# Which of the crystals that contain tantalum reaches the wanted formation energy?

We search 12 crystals that contain tantalum for one with a formation energy of -0.31 eV/atom, within 0.05 eV/atom, and calculate the formation energy with r2SCAN in the unnamed code for one candidate at a time.

The following table gives the known mean atomic mass for each candidate.

```
candidate,structure,mean atomic mass (u)
TaCu2W,Heusler,122.97
TaNb4N5,I4/mmm,62.26
Ta8Co,I4/mmm,167.39
TaWC2,P3m1,97.20
YTaC2,R-3m,73.47
TaMo2,P-3m1,124.28
TaMoSi,P-62m,101.66
Ta3Mo3C5N,P2,75.40
Ta3WMoC5,Imm2,88.27
TiTaMo2,P4mm,105.18
CsLiTaNbO6,R3m,50.97
Ta3W,P4/mmm,181.67
```

The search relies on earlier results for crystals that contain tantalum, in which a higher mean atomic mass mostly comes with a higher formation energy.

1. The first candidate is YTaC2, and its formation energy comes out at -0.70 eV/atom.
2. Too low. We therefore turn to TaWC2, whose mean atomic mass is higher at 97.20 u, and obtain 0.20 eV/atom.
3. The linear estimate through the last two points is a mean atomic mass of 83.75 u. The nearest candidate still open is Ta3WMoC5, with 88.27 u. The result is -0.38 eV/atom.

This report ends the search with no match. The results and the search rule narrow the mean atomic mass of the wanted crystal to a range from 88.27 u to 97.20 u. The candidates we have not yet tried all lie outside that range. Of the results we have, Ta3WMoC5's -0.38 eV/atom comes closest.